Among 12 crystals with the fcc structure, the task is to find a crystal whose linear thermal expansion coefficient at 300 K is 21.70 ×10⁻⁶/K to within 0.70 ×10⁻⁶/K. The linear thermal expansion coefficient at 300 K is calculated with PET-OMAD-S, in UPET, candidate by candidate. Earlier calculations supply the shear modulus for the candidates, tabulated here.

\begin{tabular}{lr}
\hline
candidate & shear modulus (GPa) \\
\hline
Cu & 51.6 \\
Mn & 79.5 \\
Au & 17.3 \\
Tc & 98.4 \\
Rh & 177.8 \\
Re & 146.7 \\
Ca & 8.3 \\
Sr & 6.4 \\
Ir & 260.1 \\
Pd & 32.3 \\
Al & 37.2 \\
Pb & 8.1 \\
\hline
\end{tabular}

In crystals with the fcc structure, as earlier results show, a smaller linear thermal expansion coefficient at 300 K mostly accompanies a higher shear modulus. The search uses this as a guide.

1. The first candidate is Pd, with a linear thermal expansion coefficient at 300 K of 13.07 ×10⁻⁶/K.
2. As the value is below the target, Pb is chosen next for its lower shear modulus of 8.1 GPa. It yields 31.66 ×10⁻⁶/K.
3. By a linear estimate, the target corresponds to a shear modulus of about 21.1 GPa. Of the remaining candidates, Au is closest at 17.3 GPa. Its result is 16.72 ×10⁻⁶/K.
4. The result falls short, so a lower shear modulus is tried: Ca, at 8.3 GPa, gives 20.96 ×10⁻⁶/K.

Search closed without a match. On the results so far and the rule guiding the search, the wanted crystal should have a shear modulus between 8.1 GPa and 8.3 GPa, but none of the untried candidates falls within that range. The nearest result was that of Ca, at 20.96 ×10⁻⁶/K.